# Searching among crystals that contain tellurium for a target band gap

Among 13 crystals that contain tellurium, we look for a band gap of 2.40 eV, allowing a tolerance of 0.08 eV. The band gap is computed with r2SCAN+D3(BJ) in VASP, one candidate at a time. All structures used here were relaxed beforehand with PBEsol.

Each candidate's mean atomic mass is available beforehand and is shown below.

```
candidate           mean atomic mass (u)
Cd6TeSe5 (R3)                      99.74
CdHg3Te4 (P-43m)                  153.07
CaCu2SiTe4 (I-42m)                 88.21
ZnCdHg2Te4 (Pmm2)                 136.17
ZnTe (P6_3mc)                      96.49
CdTe (P6_3mc)                     120.00
MgHgTe2 (P-4m2)                   120.02
Mg2Ag4SiGeTe8 (C2)                100.10
CdPbTe2 (P3m1)                    143.70
ZnCdTe2 (P3m1)                    108.25
CdHgTeS (P3m1)                    118.16
BiSbTe2Se (Imm2)                  132.98
Mg3ZnTe4 (P-43m)                   81.09
```

The choice of the next candidate follows a tendency seen in earlier results for crystals that contain tellurium, where a higher mean atomic mass mostly goes with a smaller band gap. The first candidate is ZnCdTe2, with a band gap of 1.35 eV. The result lies below the target. Moving to a lower mean atomic mass, we calculate Mg3ZnTe4 (mean atomic mass 81.09 u) and find 2.45 eV. This crystal matches the target of 2.40 eV within the tolerance and is the one that was looked for.